Calculations with PET-OMAD-S+D3(BJ) in UPET 0.3.1 are made one candidate at a time, to find which of 13 crystals that contain phosphorus has a bulk modulus of 83.4 GPa, within 0.9 GPa.

Each candidate's formation energy has been calculated before, and the values are listed below.

```
candidate	formation energy (eV/atom)
In3AsP2 (Imm2)	-0.1426
Al3GaSbAs2P (Pm)	-0.2677
Al5SbAs2P2 (I-4m2)	-0.3298
Al4GaP5 (Cm)	-0.4825
Ga4In4AsP7 (Pm)	-0.2379
Al4InP5 (R3m)	-0.4243
Al5GaP4N2 (Cm)	-0.5876
AlP (wurtzite)	-0.5072
Al4GaP5 (Imm2)	-0.4828
NaCdP (P6_3mc)	-0.2026
Al5In2As6P (Cm)	-0.3014
Ga5As3P2 (Imm2)	-0.3084
Ga4InP5 (I-4m2)	-0.3191
```

For crystals that contain phosphorus, earlier calculations suggest that the bulk modulus is mostly lower when the formation energy is higher. The choice of candidates follows that trend.

The first candidate is Al3GaSbAs2P, and its bulk modulus comes out as 69.9 GPa. To bring the value up, a crystal with a lower formation energy is chosen: Al5SbAs2P2, at -0.3298 eV/atom. It gives 74.0 GPa. Going by a straight line through the last two results, the target should sit at a formation energy of about -0.4722 eV/atom. Next comes Al4GaP5 (Cm) (-0.4825 eV/atom), giving 87.0 GPa. Joining the last two results with a straight line points to a formation energy of roughly -0.4402 eV/atom. That makes Al4InP5, with -0.4243 eV/atom, the next choice. It returns 83.4 GPa. This crystal fits, and the search ends here.